**Finding the thickness of a film with (001) faces that gives CuAg (C2/m) a chosen mean nearest-neighbour distance**

For CuAg (C2/m) we are looking for the thickness of a film with (001) faces that gives a mean nearest-neighbour distance of 2.6159 Å, with a tolerance of 0.0005 Å. The calculations use MACE-MPA-0 in MACE. The list of possible settings is short: 4.3, 8.6, 12.9 and 17.2 Å. Nothing outside that list can be run.

The first run is at 17.2 Å, and it gives 2.6176 Å.

Starting at the edge of the available settings gave a value above what we want. Nothing lies past that edge, so the search can only continue inward, with 12.9 Å. That run gives 2.6159 Å.

That falls within the tolerance, so we are done.